We look for the biaxial strain in the (0001) plane at which the volume per atom of HgGeS (P3m1) equals 26.2 Å³, allowing a tolerance of 0.1 Å³. The answer comes from calculations with rVV10 in the unnamed code. Calculations are available only at the following settings: -1.2, 0, +1.2 and +2.4 %.

Run one is made at 0 %. It gives 26.5 Å³.

The value so far is too high. Since stretching a crystal usually gives it more volume, the next setting to try is −1.2 %, which gives 26.2 Å³.

The value is within the tolerance, which completes the search after two runs.